Worked exercise: using PBEsol in Quantum ESPRESSO, determine the biaxial strain in the (001) plane for which the maximum zone-centre phonon frequency without LO shift of NaH (rock salt) equals 571.72 cm⁻¹ to within 4.00 cm⁻¹. The settings at which a run can be made are -2.25, -1.5, -0.75 and 0 %, and none besides.

The first run, at 0 %, gives 520.12 cm⁻¹.

With the first run made at a limit of the range and its value too low, settings on only one side are left for consideration. −1.5 % is selected next. The result is 571.65 cm⁻¹.

We are within the tolerance, so the search is complete.